We searched 14 crystals of two elements for one with a Debye temperature of 381 K, within 10 K, calculating the Debye temperature of each candidate in turn with PBEsol in the unnamed plane-wave code. The table below gives the mean nearest-neighbour distance for each candidate, taken from calculations made earlier.

| candidate | mean nearest-neighbour distance (Å) |
|---|---|
| ZrS2 (Pca2_1) | 2.51 |
| CoF2 (rutile) | 1.98 |
| Ta2Re3 (R-3m) | 2.72 |
| Si3Ge5 (P-43m) | 2.41 |
| ThPt3 (P6_3/mmc) | 2.84 |
| Ru3Si2 (P-3m1) | 2.42 |
| MoSe2 (Pa-3) | 2.56 |
| LiPt8 (I4/mmm) | 2.69 |
| Ta2N (P-31m) | 2.14 |
| IrSn (P6/mmm) | 2.72 |
| NaIn (Fd-3m) | 3.17 |
| Al3Pt5 (Cmmm) | 2.60 |
| SmY (NiAs type) | 3.57 |
| CaB6 (Pm-3m) | 1.86 |

Earlier results for crystals of two elements showed that those with a larger mean nearest-neighbour distance mostly had a lower Debye temperature, and this guided the choice of candidates.

The first candidate was SmY, whose Debye temperature came out at 179 K. That was too low, so a crystal with a smaller mean nearest-neighbour distance came next: ThPt3, whose mean nearest-neighbour distance was 2.84 Å. It gave 209 K. With the result too low, we chose Si3Ge5, whose mean nearest-neighbour distance of 2.41 Å was smaller. Its calculation gave 423 K. The last two results, joined by a straight line, suggested a mean nearest-neighbour distance of about 2.49 Å. The next run was therefore for ZrS2, at 2.51 Å, and gave 381 K. This crystal met the requirement, and no further candidates were checked.